Target for this search: a minimum direct gap of 4.696 eV, within 0.200 eV, among 9 crystals that contain silicon. Candidates are calculated in turn with r2SCAN in VASP. All structures come from an earlier relaxation with PBEsol. For all candidates the mean atomic mass is known in advance, as the table shows.

```
candidate        mean atomic mass (u)
SiO2 (P3_121)                      20
SiO2 (P1)                          20
SiGe (Pm)                          50
Si5GeN8 (Pm)                       23
HfSiO4 (I-4m2)                     45
Hf2SiGeO8 (I-4)                    49
HfSi5C6 (P3m1)                     33
Ge2SiN4 (Imma)                     33
SiGe3O8 (Cmmm)                     31
```

Guiding the choice is a rule from earlier results for crystals that contain silicon: as mean atomic mass rises, minimum direct gap mostly falls.

1. A first calculation on Ge2SiN4 yields 2.862 eV.
2. Since the result is too low, Si5GeN8 is chosen next for its lower mean atomic mass of 23 u, and it gives 4.785 eV.

This crystal is the one that was looked for, and the search ends here.